Which of 8 films that contain germanium has an electron affinity of 3.006 eV, within 0.060 eV? We calculated the electron affinity with WC in Quantum ESPRESSO, one candidate at a time. We took the structures from earlier relaxations with PBEsol. For each candidate, the band gap is known from earlier calculations, as shown in the following table.

```
candidate,crystal structure,film,band gap (eV)
SiGe2H(001),–,"10 Å, H-capped, H at the surface",0.83
Ge3Br(111),–,"10 Å, H-capped, Br at the surface",0.24
Ge3H(111),–,"10 Å, H-capped, H at the surface",0.47
Ge2SnSe2S(11-20),P3m1,7.9 Å,0.80
Si5Ge(100),I-4m2,"3.9 Å, H-capped",2.02
GeO2(001),–,"7 Å, Ge at the surface",0.59
SiGeN2O(010),Cm,8.9 Å,1.96
SiGe2Br(001),–,"10 Å, H-capped, Br at the surface",0.59
```

We guided the choice by a trend seen in earlier results for films that contain germanium. Those with a larger band gap mostly show a smaller electron affinity.

Ge2SnSe2S(11-20) was calculated first. It gives 4.015 eV.

To lower the result, we chose SiGeN2O(010), whose band gap is larger (1.96 eV). This gives 4.613 eV.

For SiGeN2O(010), the value went the wrong way. The band gap alone does not decide the result. To lower the result, we chose Si5Ge(100), whose band gap is larger (2.02 eV). This gives 3.019 eV.

This crystal meets the target of 3.006 eV, and the search ends.